Target work function search across films that contain mercury

We go through 9 films that contain mercury one at a time, computing the work function with r2SCAN in the unnamed code, until one lands within 0.1 eV of 4.9 eV.

Below, the table gives each candidate with its mean nearest-neighbour distance from earlier calculations.

```json
[
  {"candidate": "Al21Ag5Hg2(11-20)", "crystal structure": "–", "film": "10 Å, Hg at the surface", "mean nearest-neighbour distance (Å)": 2.7356},
  {"candidate": "KHg2(100)", "crystal structure": "Imma", "film": "10.2 Å", "mean nearest-neighbour distance (Å)": 3.2344},
  {"candidate": "ZnHgPd2(101)", "crystal structure": "–", "film": "9 Å, Hg at the surface", "mean nearest-neighbour distance (Å)": 2.6088},
  {"candidate": "Cd5HgO6(010)", "crystal structure": "C2/m", "film": "10.0 Å", "mean nearest-neighbour distance (Å)": 2.2801},
  {"candidate": "Mg3Cu20Hg2P10(001)", "crystal structure": "–", "film": "9 Å, Hg at the surface", "mean nearest-neighbour distance (Å)": 2.2971},
  {"candidate": "Au9HgSn2(100)", "crystal structure": "C2", "film": "13.1 Å", "mean nearest-neighbour distance (Å)": 2.7985},
  {"candidate": "Th4AgHg(101)", "crystal structure": "–", "film": "9 Å, Hg at the surface", "mean nearest-neighbour distance (Å)": 3.0960},
  {"candidate": "TiCo2Hg(110)", "crystal structure": "Heusler", "film": "6.4 Å", "mean nearest-neighbour distance (Å)": 2.4455},
  {"candidate": "ThHg2(11-20)", "crystal structure": "P6_3/mmc", "film": "7.2 Å", "mean nearest-neighbour distance (Å)": 3.0593}
]
```

Within films that contain mercury, earlier results show that a larger mean nearest-neighbour distance mostly means a smaller work function. The search relies on this rule for these crystals only.

First candidate: TiCo2Hg(110). Its work function comes out at 4.6 eV. The result lies below the target. Next is Mg3Cu20Hg2P10(001), whose mean nearest-neighbour distance is smaller (2.2971 Å), and it yields 4.7 eV. Below target, so a smaller mean nearest-neighbour distance is next: Cd5HgO6(010) (2.2801 Å) gives 4.9 eV. That settles it. This crystal is the one sought, found after three runs.